For HfB2 (P6/mmm), we look for the share of Hf replaced by Sc giving a linear thermal expansion coefficient at 300 K of 5.4 ×10⁻⁶/K, accepting results within 0.1 ×10⁻⁶/K. The calculations use PBEsol in VASP 6.6.1. The permitted settings are fixed at 0, 25, 50, 75 and 100 %, and no other values can be requested.

We start at 50 %, which gives 5.1 ×10⁻⁶/K. Since the value is too low and one run gives no sense of direction, 25 % is tried next. The result is 4.8 ×10⁻⁶/K. A linear estimate from the last two results puts the target at roughly 75 %, so the next run is at 75 %. It gives 5.3 ×10⁻⁶/K. This lies within the tolerance, so the search ends.